A crystal with a bulk modulus of 263.9 GPa (tolerance 5.0 GPa) is sought among 9 crystals that contain titanium. Each candidate is calculated in turn, using PET-MAD-S 1.6 in UPET.

The table below lists the formation energy for each candidate, as obtained in earlier calculations.

\begin{tabular}{lrr}
\hline
candidate & structure & formation energy (eV/atom) \\
\hline
Ti2VC3 & I4/mmm & -0.89 \\
Ti2W5 & Fmmm & -0.05 \\
TiNbSi4 & Pmma & -0.51 \\
Ti3Zn2W & P4/mmm & -0.17 \\
Ti2TaNbN4 & P2/m & -1.55 \\
TiTaAl6 & Cmmm & -0.41 \\
Ti3Ta2NbC6 & P3m1 & -0.91 \\
TiWSi2 & Pmm2 & -0.25 \\
TiCu4Pt & F-43m & -0.31 \\
\hline
\end{tabular}

Among crystals that contain titanium, earlier results indicate that a higher formation energy mostly goes with a lower bulk modulus. The choice of candidates was guided by this.

Ti2W5 is calculated first: 192.8 GPa. The value falls short of the target. A lower formation energy is chosen, that of TiNbSi4 (−0.51 eV/atom), giving 142.1 GPa. The result for TiNbSi4 moved away from the target, against the rule of thumb. The formation energy is therefore not all that counts. The search is continued. Since the result is too low, Ti2TaNbN4 follows, its formation energy being lower at −1.55 eV/atom. It gives 265.3 GPa. With this result the search ends, since this crystal is the one being looked for.